## Finding the pressure that gives Co3IrSi3Ge (R3) a chosen lattice parameter c

Which pressure gives Co3IrSi3Ge (R3) a lattice parameter c of 7.887 Å, within 0.003 Å? This is found by calculation, with PBEsol in VASP. No setting other than 0, 1.5, 3, 4.5 and 6 GPa can be run.

First run at 0 GPa: the result is 7.915 Å. So far the result is too high. It is known that pressure usually shortens the lattice parameters. The search therefore moves to 1.5 GPa, which gives 7.900 Å. A straight line through the two latest points meets the target at roughly 2.8 GPa. Next is 3 GPa, the nearest available, giving 7.886 Å. That meets the target of 7.887 Å within the tolerance, so no further runs are needed.

All runs described above, in the order they were made:

```
pressure (GPa)	c (Å)
0	7.915
1.5	7.900
3	7.886
```